Search among crystals that contain silicon for a crystal with a given band gap

Among 10 crystals that contain silicon, a crystal with a band gap of 6.58 eV, within 0.20 eV, was sought. Candidates were calculated one after another using r2SCAN+D3(BJ)-ATM in the unnamed plane-wave code.

Values of mean nearest-neighbour distance for each candidate, taken from earlier calculations, were as follows.

| candidate | mean nearest-neighbour distance (Å) |
|---|---|
| ZrTi2Ta2Si5 (R3m) | 2.5576 |
| Ga2SiGeO7 (Cm) | 1.7095 |
| Si2GeN4 (Imma) | 1.8190 |
| Mg3CdSiSnO8 (R3m) | 1.8815 |
| SiH9C3Cl (P2_1/m) | 1.2183 |
| MgCdSi2P4 (I-4) | 2.3212 |
| MoSi2 (I4/mmm) | 2.5793 |
| WSi3O8 (Immm) | 1.7946 |
| HfTiSi3Ge (C2) | 2.5913 |
| SnSiO4 (F-43m) | 1.6558 |

In earlier results for crystals that contain silicon, a smaller band gap was mostly found where the mean nearest-neighbour distance was larger. This trend guided the search.

WSi3O8 was calculated first and gave 0.20 eV. The result was below the target, so the next candidate had a smaller mean nearest-neighbour distance. This was SiH9C3Cl (1.2183 Å), which gave 6.45 eV. This crystal was within the tolerance of the target, and the search ended after two runs.